The task is to find, among 9 crystals that contain aluminium, one with an electronic permittivity of 4.64 to within 0.09. I run PBE+D3(BJ) in Quantum ESPRESSO for one candidate after another. The geometries come from a prior relaxation carried out with PBE. The table gives the minimum direct gap of each candidate, taken from earlier calculations.

| candidate | minimum direct gap (eV) |
|---|---|
| AlN (zinc blende) | 4.0 |
| AlN (wurtzite) | 4.1 |
| NaAlO2 (R-3m) | 4.8 |
| AlAgO2 (R-3m) | 1.7 |
| AlN (NiAs type) | 4.8 |
| Al3BN4 (P-43m) | 3.4 |
| K2NaAlF6 (Fm-3m) | 6.9 |
| LiAlO2 (R-3m) | 6.3 |
| AlB3N4 (R3m) | 4.0 |

For crystals that contain aluminium, earlier results link a larger minimum direct gap to a lower value of electronic permittivity in most cases. I pick candidates with this in mind.

1. For AlAgO2, the first candidate, the electronic permittivity comes out as 5.89.
2. That is too high, so I take a crystal with a larger minimum direct gap next: Al3BN4, whose minimum direct gap is 3.4 eV. It gives 4.86.
3. Above the target. A crystal with a larger minimum direct gap comes next, AlN (zinc blende) with 4.0 eV, giving 4.58.

That matches the target of 4.64 within the tolerance, and I stop after three runs.